## Candidates among crystals of space group Im-3 for a required formation energy

The question is which of 8 crystals of space group Im-3 has a formation energy of -0.531 eV/atom, within 0.040 eV/atom. Candidates were calculated one after another with PBE using VASP 6.6.1.

Values of the volume per atom, obtained in earlier calculations, are available for all candidates and are listed below.

```
candidate,volume per atom (Å³)
SrCu3Ru4O12,10.6
Co4SnSb12,22.9
PrCo4P12,14.1
NdFe4Sb12,22.8
KFe4Sb12,23.1
CaNi4Sb12,23.8
BaCu3Ru4O12,10.7
CaCu3Ru4O12,10.4
```

The selection was guided by earlier results for crystals of space group Im-3, in which a larger volume per atom is mostly accompanied by a higher formation energy. The search was begun with CaNi4Sb12, for which -0.218 eV/atom was obtained. This result is too high, so a candidate with a smaller volume per atom was taken next: Co4SnSb12, with a volume per atom of 22.9 Å³. It gave -0.123 eV/atom. The calculation for Co4SnSb12 contradicted the rule of thumb by moving away from the target. Other factors besides the volume per atom are therefore involved, and the search was continued. As the value exceeded the target, PrCo4P12, whose volume per atom is smaller at 14.1 Å³, was calculated next and gave -0.557 eV/atom. The target is met by PrCo4P12, at -0.557 eV/atom.